# Si2GeSn (Pmma): dependence of the volume per atom on strain along [100] under uniaxial stress

Target: a volume per atom of 23.316 Å³ (tolerance 0.020 Å³) for Si2GeSn (Pmma), adjusted through the strain along [100] under uniaxial stress. Method: LDA, VASP. The computed settings are restricted to -0.8, 0, +0.8 and +1.6 %.

At −0.8 %, the first calculation yields 23.275 Å³. Because stretching a crystal usually gives it more volume and the present value is too low, setting 0 % was taken next. It gave 23.355 Å³. The results at the neighbouring settings −0.8 % and 0 % enclose the target of 23.316 Å³, and both miss it by more than the tolerance. The closest value, 23.355 Å³, belongs to 0 %. Linear interpolation places the target near −0.39 %.